Among 14 crystals of two elements, we look for a Debye temperature of 670 K within 20 K, computing each candidate with r2SCAN in VASP. We start from the mean atomic mass, which is known for all candidates:

```
candidate,mean atomic mass (u)
SiC3 (Imm2),16.03
PtW (Pmma),189.46
AlAs (wurtzite),50.95
SiTe2 (I-42d),94.43
CaPt2 (cubic Laves),143.41
SiO2 (P4_12_12),20.03
CsAu (CsCl type),164.94
Ta3Au (Pm-3n),184.95
Mg2Pb (antifluorite),85.27
Si3Sn (C2/m),50.74
MnSi2 (P4/mmm),37.04
BiO2 (C2/c),80.33
RuBi2 (Pnnm),173.01
SiSe2 (I-42d),62.01
```

Among crystals of two elements, a higher mean atomic mass has mostly gone together with a lower Debye temperature in earlier results, and the search makes use of this.

We begin with CsAu and find 104 K. This is too low, so we take a crystal with a lower mean atomic mass next: SiSe2, whose mean atomic mass is 62.01 u. It gives 233 K. The result lies below the target. We move to a lower mean atomic mass and choose SiC3 (16.03 u), which yields 1495 K. A straight line through the two latest results points to a mean atomic mass near 46.09 u. Of the candidates left, Si3Sn (50.74 u) fits best. It gives 445 K. From a linear estimate through the last two points, the target lies at a mean atomic mass of about 43.30 u. MnSi2, at 37.04 u, comes closest and returns 674 K. This crystal matches the target of 670 K, and the search stops after five runs.